# Mean nearest-neighbour distance of Hf2NbVC4 (Pmmm) as a function of biaxial strain in the (001) plane

Goal: the biaxial strain in the (001) plane where Hf2NbVC4 (Pmmm)'s mean nearest-neighbour distance comes to 2.1617 Å, within 0.0030 Å. Calculations are done with PBEsol in GPAW. We can run the calculation at -3, -2, -1 and 0 % only.

Start at 0 %. The result is 2.2166 Å. So far the value is too high. Since stretching a crystal usually moves its atoms apart, we move to -1 %. The result is 2.2034 Å.

The last step went the right way, but not far enough. The next run is at -3 %, further on. It gives 2.1610 Å. The value lies within the tolerance, so we stop. Interpolation between the runs puts exactly 2.1617 Å at about -2.97 %.

All runs described above are listed here in order.

| strain (%) | mean nearest-neighbour distance (Å) |
|---|---|
| 0 | 2.2166 |
| -1 | 2.2034 |
| -3 | 2.1610 |